This section searches for the biaxial strain in the (0001) plane that brings the minimum direct gap of SnS2 (CdI2 type) to 2.74 eV, within 0.02 eV. All runs use G0W0@PBE in ABINIT. The calculations use crystal structures that we relax beforehand with PBE+D3(BJ). Only the settings -1, -0.5, 0, +0.5 and +1 % are open to us for calculations.

We begin with a run at 0 %, which gives 2.56 eV. The value lies below the target. Since a single run does not tell us the direction, we try -0.5 % next and obtain 2.70 eV. We are moving the right way but have not yet reached the target, so we continue to -1 % and obtain 2.74 eV. The search stops here, with three runs in total, because this value matches 2.74 eV closely enough.